Cd2TeSe (R3m): setting the density by biaxial strain in the (0001) plane

We look for the biaxial strain in the (0001) plane that gives Cd2TeSe (R3m) a density of 5.99 g/cm³, to within 0.01 g/cm³. Each run is a PBEsol calculation in VASP. Each run must use one of the listed settings. These are -3.6, -2.4, -1.2 and 0 %.

Run one is at 0 %. It yields 5.75 g/cm³. We know that stretching a crystal usually lowers its density. The current value is too low. This points to -2.4 % as the next setting. The result is 5.91 g/cm³.

A straight line through the last two runs reaches the target near -3.6 %. The closest available setting is -3.6 %. It gives 5.99 g/cm³. Close enough. The target of 5.99 g/cm³ is reached, and the search ends after three runs.